The aim is to find, among 12 crystals that contain germanium, one with a volume per atom of 31.52 Å³ within 0.70 Å³. Candidates are calculated one at a time with r2SCAN in VASP.

The table below gives the known mean atomic mass of every candidate.

```
candidate,structure,mean atomic mass (u)
Si2Ge9Sn,Cm,69
SiGe,Pnnm,50
Ti2SiGe,C2/m,49
Ge7Pb,Pmm2,89
SiGe5,P-3m1,65
K6Au2Si3Ge5,Pm,67
Ge2C,P3m1,52
CdAu2GeTe4,Amm2,136
Ti4Ni4PtSi2Ge,Pm,63
Li8GeSnO8,Amm2,21
Si2GeSnO8,P3m1,31
Ge6SnPb,P3m1,95
```

For crystals that contain germanium, previous results indicate that the volume per atom is mostly larger where the mean atomic mass is higher. Candidates are chosen accordingly. Starting with Ti4Ni4PtSi2Ge, the result is 13.62 Å³. The value lies below the target. The next candidate has a higher mean atomic mass: CdAu2GeTe4, at 136 u, which gives 31.77 Å³. This matches the target of 31.52 Å³ within the tolerance, so the search is complete.